## Searching crystals that contain zirconium for a wanted band gap

Which of these 12 crystals that contain zirconium has a band gap of 4.497 eV, within 0.200 eV? We calculate the band gap for one candidate at a time, using TASK in GPAW 26.7.0. Before these calculations, the crystal structures had been relaxed with a different method, r2SCAN.

We already have the mean atomic mass for all candidates, as listed here:

```json
[
  {"candidate": "Zr2SiGeO8", "structure": "I-4m2", "mean atomic mass (u)": 34.3},
  {"candidate": "ZrO2", "structure": "Pca2_1", "mean atomic mass (u)": 41.1},
  {"candidate": "BaZrO3", "structure": "cubic perovskite", "mean atomic mass (u)": 55.3},
  {"candidate": "ZrHf2O6", "structure": "I4/mmm", "mean atomic mass (u)": 60.5},
  {"candidate": "ZrO2", "structure": "P4_2/nmc", "mean atomic mass (u)": 41.1},
  {"candidate": "ZrGeO4", "structure": "P4/nbm", "mean atomic mass (u)": 38.0},
  {"candidate": "BaZrSe3", "structure": "cubic perovskite", "mean atomic mass (u)": 93.1},
  {"candidate": "Zr2N2O", "structure": "I4/mmm", "mean atomic mass (u)": 45.3},
  {"candidate": "ZrSiGe2O8", "structure": "Pm", "mean atomic mass (u)": 32.7},
  {"candidate": "ZrHfSi2O8", "structure": "Imm2", "mean atomic mass (u)": 37.8},
  {"candidate": "ZrPdSn", "structure": "half-Heusler", "mean atomic mass (u)": 105.5},
  {"candidate": "BaZrS3", "structure": "cubic perovskite", "mean atomic mass (u)": 64.9}
]
```

Earlier results tell us something useful about crystals that contain zirconium: when the mean atomic mass is higher, the band gap is mostly smaller. This guides which candidate we pick.

1. For Zr2SiGeO8, the first one we try, the band gap is 5.965 eV.
2. To bring the value down, we go to a crystal with a higher mean atomic mass: BaZrO3, at 55.3 u. This gives 4.399 eV.

This crystal matches the target of 4.497 eV, so we are done after two runs.